Which of the crystals of two elements has the wanted minimum direct gap

The task is to find, among 11 crystals of two elements, one with a minimum direct gap of 7.5 eV, within 0.2 eV. Candidates are calculated one by one with r2SCAN in VASP.

The mean atomic mass is known for every candidate. It is given below:

| candidate | structure | mean atomic mass (u) |
|---|---|---|
| Ba3P4 | Fdd2 | 76.56 |
| GaO | Immm | 42.86 |
| CO2 | P4_32_12 | 14.67 |
| Si2Ge3 | R-3m | 54.81 |
| CuI | wurtzite | 95.22 |
| BaC2 | I4/mmm | 53.78 |
| MoN2 | P6_3/mmc | 41.32 |
| Sb2Se3 | P2_1/m | 96.09 |
| TlI | Cmcm | 165.64 |
| Al2O3 | R3m | 20.39 |
| Cu3N | ReO3 type | 51.16 |

Earlier results for crystals of two elements show that a higher mean atomic mass mostly goes with a smaller minimum direct gap. This guides the choice among these candidates.

The search begins with Si2Ge3. The result is 1.0 eV.

The value falls short. A lower mean atomic mass should help, so CO2 (14.67 u) is next. It gives 7.5 eV.

This crystal is the one we were looking for. The search ends after two runs.